This run series determines the biaxial strain in the (100) plane at which the minimum direct gap of AgSbCl4 (C2/m) reaches 1.512 eV, within 0.006 eV. Each run is a PBE+D3(BJ) calculation in VASP. The available settings are limited to 0, +1, +2 and +3 %.

The first run is at 0 %. It gives 1.637 eV.

With +1 %, the second run gives 1.591 eV. It is chosen because the first run, made at the end of the range, gave a value that is too high. Only one side of the range was left to search.

The linear estimate through the two latest points is +2.7 %. Rounded to an available setting, this is +3 %. The calculation there gives 1.513 eV.

This meets the tolerance. The workflow ends the search.